# Selecting one of the crystals that contain titanium by its density of states near the Fermi level

The question here is which of 12 crystals that contain titanium has a density of states near the Fermi level of 1.625 states/eV per atom, to within 0.030 states/eV per atom. I calculated the density of states near the Fermi level of the candidates one after another with PBEsol, using Quantum ESPRESSO 7.5.

Table 1 lists the volume per atom of each candidate, taken from earlier calculations.

| candidate | volume per atom (Å³) |
|---|---|
| Ti2NCl (P-3m1) | 12.47 |
| Ti3Al4 (I4/mmm) | 15.97 |
| Ti3Al2Co2 (C2/m) | 13.74 |
| TiMoSiC (R3m) | 12.74 |
| HfTi (R-3m) | 19.25 |
| Ti2GaN (R3m) | 12.66 |
| TiMoGe (P3m1) | 16.14 |
| TiWSi (P3m1) | 15.59 |
| TiTa (Pmm2) | 17.14 |
| TiMo (P4/mmm) | 15.71 |
| Sc2TiN3 (P-3m1) | 10.41 |
| TiCo (P4/nmm) | 13.07 |

Earlier results for crystals that contain titanium show that those with a larger volume per atom mostly have a higher density of states near the Fermi level. I used this trend to guide the choice of candidates.

The first candidate was Sc2TiN3, for which I obtained a density of states near the Fermi level of 0.221 states/eV per atom. Since the result is below the target, the next candidate was TiTa, with a larger volume per atom of 17.14 Å³. This gave 1.279 states/eV per atom. That is too low. Moving to a larger volume per atom, I calculated HfTi, whose volume per atom is 19.25 Å³, and found 1.620 states/eV per atom. This agrees with 1.625 states/eV per atom within the tolerance, so no further candidates needed to be examined.